## Dependence of the volume per atom of Si5Ge3Sn2 (R3m) on biaxial strain in the (0001) plane

The aim was to find the biaxial strain in the (0001) plane at which the volume per atom of Si5Ge3Sn2 (R3m) reached 25.28 Å³, within 0.04 Å³. This was determined by calculations with PBE in SIESTA. The calculations were restricted to -0.75, 0, +0.75 and +1.5 %, and no other settings were available.

A first calculation was carried out at 0 % and gave 24.69 Å³. The current value was too low, and because stretching a crystal usually gives it more volume, the search turned to the side this implied. At +1.5 % the result was 25.28 Å³. This value satisfied the tolerance set for the target, and the search finished after two runs in total.